This search targets a work function of 3.564 eV, within 0.040 eV, among 11 films that contain magnesium. Each candidate is calculated separately with PBE in VASP 6.6.1.

Previous calculations provide the following values of mean nearest-neighbour distance for the candidates:

| candidate | crystal structure | film | mean nearest-neighbour distance (Å) |
|---|---|---|---|
| MgPb(11-20) | R-3m | 7.1 Å | 3.018 |
| Na2MgPb(10-10) | P6_3/mmc | 17.8 Å | 3.119 |
| Mg2ZnCuO4(001) | – | 9 Å, Cu at the surface | 2.117 |
| MgHg2(110) | I4/mmm | 5.5 Å | 2.989 |
| MgAl4(10-11) | R-3m | 10.1 Å | 2.767 |
| Mg2Cd3Pd3(111) | – | 10 Å, Pd at the surface | 2.740 |
| Ca2MgPdPt(100) | Imm2 | 8.7 Å | 2.737 |
| MgNi2Sn(110) | Heusler | 6.6 Å | 2.593 |
| MgW(100) | Cmmm | 6.7 Å | 2.683 |
| MgFeB4(11-20) | P6/mmm | 9.0 Å | 1.914 |
| Mg6CdPb(0001) | – | 10 Å, Pb at the surface | 3.118 |

For films that contain magnesium, a smaller work function has mostly been found together with a larger mean nearest-neighbour distance, and the selection relies on this.

Starting with Na2MgPb(10-10), we obtain a work function of 3.337 eV.

The value is too low. Next comes MgHg2(110), with a smaller mean nearest-neighbour distance of 2.989 Å, giving 3.977 eV.

Linear estimation gives a mean nearest-neighbour distance of about 3.073 Å for the target. Among the candidates left, Mg6CdPb(0001) lies nearest at 3.118 Å, and its result is 3.697 eV.

The search ends without a match. The results so far and the guiding rule place the wanted crystal at a mean nearest-neighbour distance between 3.118 Å and 3.119 Å, yet no untried candidate lies in that interval. The closest result, 3.697 eV, belongs to Mg6CdPb(0001).